This section follows a search for the pressure that gives MgZnCdO3 (Cm) a lattice parameter b of 3.320 Å, within 0.004 Å, the lattice parameter b being calculated with PBEsol in VASP. Runs are possible at no settings other than 0, 4, 8 and 12 GPa, so the question can be answered only to within the spacing of this set.

The first run, at 12 GPa, gives 3.234 Å. It is known that pressure usually shortens the lattice parameters. With the current value too low, this fixes the side on which the search must continue, and the run with 4 GPa returned 3.288 Å. Taking the last two results as lying on a straight line gives an estimate of about -0.7 GPa for the target. The closest setting available is 0 GPa, where the calculation gives 3.322 Å. That is close enough to 3.320 Å, so no further run is needed.